Among 10 crystals of three elements, one with a lattice thermal conductivity at 300 K of 97.16 W/(m K) (tolerance 2.00 W/(m K)) is sought. Candidates are calculated one after the other with PET-MAD-S 1.6 in UPET 0.3.1. The following table lists the transverse speed of sound of each candidate, taken from earlier calculations.

\begin{tabular}{lr}
\hline
candidate & transverse speed of sound (km/s) \\
\hline
AlInP2 (R3m) & 3.14 \\
Zr2N2O (I4/mmm) & 3.03 \\
Al4GaN5 (I-4) & 5.75 \\
CuPSe (Pnma) & 2.53 \\
Al4Sb3As (Amm2) & 2.66 \\
Sc2InN3 (Immm) & 4.69 \\
CaHgF4 (P4/nmm) & 2.20 \\
MgGeN2 (P3m1) & 4.39 \\
ScInN2 (P-4m2) & 3.09 \\
AlInAs2 (R3m) & 2.55 \\
\hline
\end{tabular}

Among crystals of three elements, a higher transverse speed of sound has mostly gone together with a higher lattice thermal conductivity at 300 K in earlier results. The search uses this as a guide.

1. The first candidate is Zr2N2O, and its lattice thermal conductivity at 300 K comes out as 20.71 W/(m K).
2. The result lies below the target. We therefore move to a higher transverse speed of sound and calculate Al4GaN5 (5.75 km/s), which yields 97.91 W/(m K).

This crystal is the one sought, and the search ends with two runs in total.